At what pressure does SrO (rock salt) reach a volume per atom of 15.73 Å³, within 0.07 Å³? I worked it out with LDA calculations in ABINIT. For this I'm restricted to runs at 0, 3, 6 and 12 GPa.

My first run was at 0 GPa, which gives 16.20 Å³. So far the value is too high. We know that pressure lowers the volume per atom, so the next setting I tried was 6 GPa. It gave 15.40 Å³. Linearly, the last two runs point to about 3.5 GPa. I used 3 GPa, the nearest available setting, which comes out at 15.77 Å³. That is within the tolerance, so I stopped there.